The Young's modulus of AlAs (zinc blende) should come to 113 GPa, within 2 GPa. I searched for the share of As replaced by Sb that does this, using r2SCAN in VASP. Keep in mind that the settings are limited to 0, 25, 50, 75 and 100 %.

I began with a run at 50 %. It came out at 95 GPa. The value was too low. With one point I didn't know the direction, so I tried 0 %. That gave 113 GPa. So 0 % does it, with 113 GPa. In total I needed two runs.